The question is at which shear strain between [001] and [110] the mean nearest-neighbour distance of GaSb (zinc blende) reaches 2.655 Å, to within 0.001 Å. We answer it by calculation with r2SCAN in the unnamed code. We should keep in mind that runs can only be made at the following settings: 0, +1.2, +2.4 and +3.6 %.

The first run, at +3.6 %, gives 2.635 Å. The first run used a setting at one end of the available range, and its value came out too low. Only settings on one side remain, so the next run uses +1.2 %. It gives 2.648 Å.

A straight line through the last two runs reaches the target at about -0.1 %. The nearest available setting is 0 %, and it gives 2.655 Å. That meets the tolerance, and we can stop after three runs.